We search 13 crystals of space group P4/mmm that contain sulfur for a density of states near the Fermi level of 0.37 states/eV per atom, allowing 0.02 states/eV per atom. The candidates are calculated one after another with PBEsol, using SIESTA. From earlier calculations we know the volume per atom of each candidate. These values are collected below.

| candidate | volume per atom (Å³) |
|---|---|
| SrTi2SnS6 | 20.93 |
| RuPbSO2 | 14.92 |
| SrRuSO2 | 15.04 |
| Ti2GeSnS6 | 20.46 |
| CdPbSeS | 24.36 |
| Ga2TeS | 21.68 |
| CaRuSO2 | 14.55 |
| ZnPbSeS | 22.78 |
| GaCuS2 | 15.43 |
| InTlSeS | 24.55 |
| TaSF2 | 19.04 |
| Cd2TeS | 23.75 |
| HgGeTeS | 23.51 |

For crystals of space group P4/mmm that contain sulfur, earlier results show that volume per atom and density of states near the Fermi level mostly move in opposite directions: a larger volume per atom usually means a lower density of states near the Fermi level. The choice follows from this.

We begin with TaSF2. Its density of states near the Fermi level comes out as 0.44 states/eV per atom. This is too high, so the next candidate should have a larger volume per atom: Ti2GeSnS6, with 20.46 Å³. It gives 0.37 states/eV per atom. No further crystals need to be checked, since this one is within the tolerance of the target.